# Finding the strain along [0001] under uniaxial stress at which Al2AsP (R3m) reaches a target maximum zone-centre phonon frequency without LO shift

We sought the strain along [0001] under uniaxial stress at which the maximum zone-centre phonon frequency without LO shift of Al2AsP (R3m) reaches 425.00 cm⁻¹, within 1.00 cm⁻¹, using PBEsol calculations in VASP 6.6.1. Only the settings -3, -1.5, 0, +1.5 and +3 % are accessible in the present set of runs.

Starting from 0 %, we obtain 416.34 cm⁻¹. The value falls short of the target, and with a single run the direction is unknown. At +3 %, a second calculation gives 405.90 cm⁻¹.

The linear estimate from the last two runs is about -2.5 %. Choosing the nearest setting, -3 %, gives 433.52 cm⁻¹. At -1.5 %, the setting closest to the linear estimate of -1.1 %, the result is 425.41 cm⁻¹. Since this result is within the tolerance, no further runs were needed. In total, the search took four runs.